# Crystals of space group Pmmm that contain nitrogen: finding a crystal by its bulk modulus

Here the target is a bulk modulus of 293 GPa, within 5 GPa. There are 9 crystals of space group Pmmm that contain nitrogen to choose from. We work through them one at a time with MACE-MPA-0 in MACE.

Earlier calculations give the volume per atom of each candidate. They are listed below.

```
candidate,volume per atom (Å³)
Ti3NbN4,9.9
Y2InN3,14.3
HfTi2CrN4,9.8
V4CN3,8.7
Zr2TiNbN4,11.4
YSc2InN4,12.7
ZrHf3N4,11.8
YSc5N6,12.1
Y3ScIn2N6,13.7
```

We use a rule from earlier results for crystals of space group Pmmm that contain nitrogen. A larger volume per atom usually comes with a lower bulk modulus. This guides the choice.

The first candidate is YSc5N6. Its bulk modulus comes out at 181 GPa. This is below the target. Next comes V4CN3, whose volume per atom is smaller: 8.7 Å³. It gives 304 GPa. A larger volume per atom should bring the value down. So we try HfTi2CrN4, at 9.8 Å³. The result is 208 GPa. No match, then. The volume per atom of the wanted crystal ought to lie between 8.7 Å³ and 9.8 Å³. That follows from the results and from the rule that guided the search. Yet none of the remaining candidates has a volume per atom in that range. The best result was for V4CN3: 304 GPa.